The question was which of 12 crystals of space group P1 had a band gap of 1.34 eV, within 0.20 eV. I calculated the band gap for one candidate at a time with PBEsol in VASP 6.6.1.

Here is the mean atomic mass for each candidate, which was known beforehand.

```
candidate     mean atomic mass (u)
H8C2O                            4
Al7GaO12                        23
LaF2                            59
Mg7ZnS8                         31
KBr                             60
Ga3Au10Sn3                     158
Nb2GeSb4                       106
KSnBr5                          80
Hf8Si13                         85
MgZnBe5CdTe8                    79
Si3Ge                           39
Zr5Au7Sn4                      144
```

In earlier results for crystals of space group P1, the band gap was mostly smaller when the mean atomic mass was higher, which I used to pick the next candidate. The search began with Zr5Au7Sn4, for which I got 0.00 eV. That was too low, so I took a crystal with a lower mean atomic mass next: Nb2GeSb4, with a mean atomic mass of 106 u. It gave 0.00 eV. Too low, so I moved to a lower mean atomic mass and tried MgZnBe5CdTe8, whose mean atomic mass is 79 u. The result was 1.67 eV. A straight line through the last two results put the target at a mean atomic mass of about 84 u. Of the crystals left, Hf8Si13 came nearest (85 u), and it gave 0.00 eV. The result was below the target, so the next candidate needed a lower mean atomic mass. I chose KSnBr5 (80 u), which gave 1.32 eV. That matched the target of 1.34 eV within the tolerance, which made this crystal the answer.